## Search over biaxial strain in the (100) plane for a target density of LaGaAs (I-4m2)

Goal: a density of 6.55 g/cm³ (tolerance 0.01 g/cm³) for LaGaAs (I-4m2), by adjusting the biaxial strain in the (100) plane. Method: PET-OMat-S in UPET. Calculations can be carried out at -3, -2, -1 and 0 % and at no other setting.

The first run, at -2 %, gave 6.60 g/cm³.

So far the result is too high. It is known that stretching a crystal usually lowers its density. On that basis I continued with 0 %, which gave 6.48 g/cm³.

The linear estimate from the two latest runs is -1.2 %. Taking the nearest setting, -1 %, I obtained 6.55 g/cm³.

The result lies within the tolerance of the target, so no further runs are needed.